Calculations with LDA, run in CP2K, are used to find the biaxial strain in the (001) plane at which InAgSe2 (I-42d) has a density of 5.96 g/cm³ to within 0.01 g/cm³. The available settings are limited to -2, -1, 0, +1 and +2 %.

Starting at 0 % gives 5.92 g/cm³. Because stretching a crystal usually lowers its density, a value that is too low points towards −1 %. That setting yields 5.95 g/cm³. This is within the tolerance, so the search ends.